We search 10 crystals that contain nitrogen for one with a refractive index of 2.505, within 0.040. Each candidate is calculated in turn with PBE in VASP 6.6.1. All calculations start from structures relaxed with PBEsol. The band gap of each candidate is known from previous calculations and is given in the table.

| candidate | band gap (eV) |
|---|---|
| Li2SnN2 (P-3m1) | 2.096 |
| ScAl2InN4 (P3m1) | 1.600 |
| BN (wurtzite) | 5.175 |
| Ge2SiN4 (R3m) | 2.039 |
| Sc2InN3 (P-3m1) | 1.020 |
| MgSiN2 (R-3m) | 4.330 |
| SrZnNF (P4/nmm) | 1.434 |
| Sc2AlN3 (P-3m1) | 0.361 |
| Sc2GaN3 (P-3m1) | 0.775 |
| AlN (wurtzite) | 4.185 |

Among crystals that contain nitrogen, a larger band gap has in earlier results mostly gone with a lower refractive index, and we use this to pick the next candidate.

1. The search begins with MgSiN2. Its calculated refractive index is 2.260.
2. The result is below the target. Next is AlN, with a smaller band gap of 4.185 eV, which gives 2.123.
3. The result for AlN moved away from the target, against the rule of thumb. So the band gap is not all that counts. We continue the search. Since the value is too low, we move to Ge2SiN4, which has a smaller band gap (2.039 eV). The result is 2.481.

This is the crystal we were after, which ends the search after three runs.